Which of 10 crystals that contain germanium has a minimum direct gap of 0.806 eV, to within 0.060 eV? To find out, the minimum direct gap is calculated for one candidate at a time with PBE in GPAW.

Here are the candidates alongside their volume per atom, as found in earlier calculations.

| candidate | structure | volume per atom (Å³) |
|---|---|---|
| SiGe2 | I-4m2 | 22.68 |
| ZrGe3O8 | Cmmm | 10.60 |
| GeO2 | I4_1/amd | 10.88 |
| Ti2Pt2SiGe | R3m | 17.50 |
| ZrPtGe | half-Heusler | 19.82 |
| SrMoGeO6 | P312 | 13.80 |
| MoGePbO6 | P312 | 13.86 |
| Si5GeSn2 | Cmm2 | 24.31 |
| Si2GeSnO8 | P2/m | 9.55 |
| Hf4SiGeSn2O16 | Pmmm | 11.79 |

Earlier results for crystals that contain germanium show that those with a larger volume per atom mostly have a smaller minimum direct gap, which helps to guide the choice.

1. The first candidate is GeO2, with a minimum direct gap of 2.452 eV.
2. That is too high, so the next candidate should have a larger volume per atom: SiGe2, with 22.68 Å³. It gives 0.549 eV.
3. Joining the last two results with a straight line gives a volume per atom of about 21.09 Å³ for the target, and among the remaining crystals ZrPtGe (19.82 Å³) lies nearest. Its result is 1.826 eV.

So the search stops short. Taken together with the rule that has guided it, the results so far place the wanted volume per atom between 19.82 Å³ and 22.68 Å³, and not one of the candidates left to try lies there. Of everything calculated, SiGe2 came nearest, with 0.549 eV.